### Which of the crystals that contain tantalum has the wanted maximum zone-centre phonon frequency without LO shift

This entry searches 11 crystals that contain tantalum for a maximum zone-centre phonon frequency without LO shift of 594.6 cm⁻¹, within 20.0 cm⁻¹. Each candidate is calculated in turn with PBEsol in VASP. Earlier calculations give the mean nearest-neighbour distance of each candidate. They are listed below.

```
candidate,mean nearest-neighbour distance (Å)
LiTaO3 (R-3c),1.974
TaAlCuPt (F-43m),2.679
ZrTa2C3 (I4/mmm),2.226
TaAg3 (Cu3Au type),2.894
TaSi2 (Fddd),2.544
Mg4Ta2Se9 (P-3c1),2.561
Ta6SiGe (Pm-3),2.605
TaP (I4_1md),2.511
TaNbB2 (P4/mmm),2.284
TaGe (P6_3/mmc),2.528
TaPt (CsCl type),2.781
```

Earlier data on crystals that contain tantalum link the mean nearest-neighbour distance to the maximum zone-centre phonon frequency without LO shift. A larger mean nearest-neighbour distance there mostly means a lower maximum zone-centre phonon frequency without LO shift. This directs the search.

The first candidate is TaAlCuPt. Its maximum zone-centre phonon frequency without LO shift comes out at 256.9 cm⁻¹. The value falls short. Moving to a smaller mean nearest-neighbour distance, the next candidate is TaNbB2 (2.284 Å). It gives 605.5 cm⁻¹. This crystal is the one sought. The search ends.